Let us find the pressure at which AlB3AsN3 (P3m1) reaches a mean nearest-neighbour distance of 1.7533 Å, to within 0.0004 Å. We try settings one at a time, calculating each with VASP 6.6.1 at the r2SCAN+D3(BJ) level. The available settings are limited to 0, 1, 2 and 4 GPa.

At 0 GPa, the first calculation gives 1.7554 Å. With the result too high, we use a piece of physics: pressure usually brings the atoms closer together. That puts the next setting at 2 GPa, and the calculation gives 1.7511 Å.

A straight line through the last two runs reaches the target at about 1.0 GPa. The nearest available setting is 1 GPa, and it gives 1.7532 Å. That is close enough to the target of 1.7533 Å, and we can stop.

The runs described above are summarised below, from first to last.

\begin{tabular}{lr}
\hline
pressure (GPa) & mean nearest-neighbour distance (Å) \\
\hline
0 & 1.7554 \\
2 & 1.7511 \\
1 & 1.7532 \\
\hline
\end{tabular}